**Finding a crystal with the right minimum optical phonon frequency among crystals of two elements**

The task is to pick, from 11 crystals of two elements, the one whose minimum optical phonon frequency is 32.69 cm⁻¹ within 7.00 cm⁻¹. We work through the candidates one by one, using PBEsol in the unnamed code.

From earlier calculations, we already know the volume per atom of each candidate. They are listed here.

| candidate | structure | volume per atom (Å³) |
|---|---|---|
| SiSn | P6_3mc | 26.92 |
| Al3Mo | Cu3Au type | 14.90 |
| Th3Al2 | P4/mbm | 26.38 |
| BaAl4 | I4/mmm | 22.92 |
| Al3Co | P6_3/mmc | 13.75 |
| V7Ir | I4/mmm | 12.94 |
| LuPt3 | Cu3Au type | 16.31 |
| V3W5 | Im-3m | 14.59 |
| CoMo | P4/mmm | 12.50 |
| TaAu2 | I4/mmm | 16.97 |
| Si5C7 | C2 | 9.68 |

Among crystals of two elements, earlier results show that the minimum optical phonon frequency is mostly lower when the volume per atom is larger. This guides our choice of candidate.

We start with LuPt3. The calculation gives 122.51 cm⁻¹. Too high. The next candidate should have a larger volume per atom, so we take BaAl4, at 22.92 Å³, and get 77.29 cm⁻¹. To bring the value down toward the target, we try SiSn, with a larger volume per atom of 26.92 Å³. The result is 34.94 cm⁻¹. This lies within the tolerance, so the search ends with this crystal.